Search for the pressure that gives GaAgTe2 (I-42d) a target lattice parameter a

The pressure is to be found at which GaAgTe2 (I-42d) has a lattice parameter a of 6.3620 Å, within 0.0040 Å. Calculations are done with HSE06 in VASP. No settings other than 0, 0.5, 1 and 2 GPa are available for runs.

The first run is made at 0 GPa. Result: 6.3742 Å. So far the result is too high. It is known that pressure usually shortens the lattice parameters. The next setting was therefore 0.5 GPa, which gave 6.3518 Å. 0 GPa and 0.5 GPa are neighbouring settings. The target of 6.3620 Å lies between their results, but neither is within the tolerance. The closest is 0.5 GPa, with 6.3518 Å. Linear interpolation between the two results puts the target at about 0.27 GPa.